To establish the strain along [001] under uniaxial stress that gives CsCoCuS2 (I-4m2) a mean nearest-neighbour distance of 2.530 Å (tolerance 0.001 Å), a series of PBEsol calculations was performed with VASP 6.6.1. Runs are available at 0, +1.5, +3 and +4.5 % and at no other settings.

An initial calculation at +4.5 % returned 2.545 Å. The next setting, +3 %, was selected on physical grounds: the value so far was too high, and stretching a crystal usually moves its atoms apart. This run gave 2.539 Å. The value moved towards the target without reaching it. A further calculation at +1.5 % returned 2.534 Å. From a linear estimate through the last two runs, the target should be reached at roughly +0.3 %. At 0 %, the closest accessible setting, the value was 2.529 Å. With this value inside the tolerance, the search was concluded.